The biaxial strain in the (0001) plane at which the volume per atom of GaS (P6_3/mmc) reaches 20.43 Å³, within 0.03 Å³, is sought by calculations with LDA in CP2K. Only the settings -2.25, -1.5, -0.75 and 0 % are available for runs.

At 0 %, a value of 20.65 Å³ is obtained in the first run.

Because stretching a crystal usually gives it more volume, and the value so far is too high, the search was moved to −0.75 %. A value of 20.43 Å³ was found. The tolerance is met, and the search is concluded after two runs.